# Tuning the minimum direct gap of ZrO2 (I4_1/amd) by strain along [001] under uniaxial stress

Goal: find the strain along [001] under uniaxial stress that brings the minimum direct gap of ZrO2 (I4_1/amd) to 6.047 eV, give or take 0.010 eV. Method: G0W0@PBEsol, code: VASP. The crystal structures were relaxed beforehand with PBEsol, not with the method used for these values. Runs are possible only at -1.5, 0, +1.5 and +3 %.

We start at 0 % and get 5.981 eV.

That is too low, and a single run does not tell us which way to go, so we make a second run at +1.5 %. It gives 6.050 eV. Target reached: +1.5 % gives 6.050 eV, close enough to 6.047 eV.